Which biaxial strain in the (001) plane gives NiAs2 (Pnnm) the mean nearest-neighbour distance we want

Using WC in SIESTA, we look for the biaxial strain in the (001) plane at which NiAs2 (Pnnm) reaches a mean nearest-neighbour distance of 2.3582 Å, allowing 0.0020 Å either way. Runs can only be done at the following settings: -1.6, -0.8, 0, +0.8 and +1.6 %.

We start at -0.8 % and get 2.3337 Å. The value so far is too low. Since stretching a crystal usually moves its atoms apart, the next setting to try is +0.8 %, and it gives 2.3586 Å. With that, the result is inside the tolerance and no further runs are needed.